The target is an elastic constant C33 of 163 GPa, within 9 GPa, among 14 crystals of space group P3m1 that contain germanium. Each candidate is calculated in turn with MACE-MPA-0, using MACE.

Each candidate's volume per atom, taken from earlier calculations, is shown in the following table.

| candidate | volume per atom (Å³) |
|---|---|
| Ge2Sn | 27.018 |
| TiNb2GeC4 | 13.135 |
| HfSi3Ge2C2 | 15.077 |
| HfTa2NbCo6Ge2 | 13.376 |
| Co5Pd3SiGe3 | 13.129 |
| Ni5Ru2Si2Ge2 | 12.892 |
| Si4GeSn | 23.227 |
| Al7Si7Ge2 | 22.942 |
| Sr3GeSe | 35.997 |
| Co4PtRu2Si2Ge2 | 13.331 |
| GeSiC2 | 11.455 |
| Ge2SnC3 | 13.985 |
| CoNiRuGe6 | 16.070 |
| Si5Ge5Sn2 | 23.856 |

Earlier results for crystals of space group P3m1 that contain germanium show that those with a larger volume per atom mostly have a lower elastic constant C33. This guides the choice among the candidates.

1. The search opens with Al7Si7Ge2, whose elastic constant C33 comes out as 133 GPa.
2. With the result too low, CoNiRuGe6 is chosen for its smaller volume per atom of 16.070 Å³. It returns 172 GPa.

The search ends here, since this crystal meets the target of 163 GPa.